Among 8 crystals of space group P6/mmm, we look for a bulk modulus of 40 GPa, within 7 GPa. Calculations with PBEsol in the unnamed code handle one candidate at a time. The mean nearest-neighbour distance of every candidate is known from previous calculations. Here they are.

| candidate | mean nearest-neighbour distance (Å) |
|---|---|
| NaHg2 | 2.994 |
| In2Ni3Ag | 2.584 |
| ZrNbB4 | 2.028 |
| LuB2 | 2.103 |
| TiNbB4 | 1.975 |
| LaPd2Ge3 | 2.733 |
| HfNbB4 | 2.018 |
| Mn3Ge2Pb | 2.503 |

The choice of candidates draws on a trend seen in crystals of space group P6/mmm. There, a larger mean nearest-neighbour distance mostly goes with a lower bulk modulus.

1. We start with ZrNbB4. The calculation gives 275 GPa.
2. The result is too high. The next pick is NaHg2, with a larger mean nearest-neighbour distance of 2.994 Å. It returns 35 GPa.

The result falls within the tolerance. This is the crystal the search set out to find.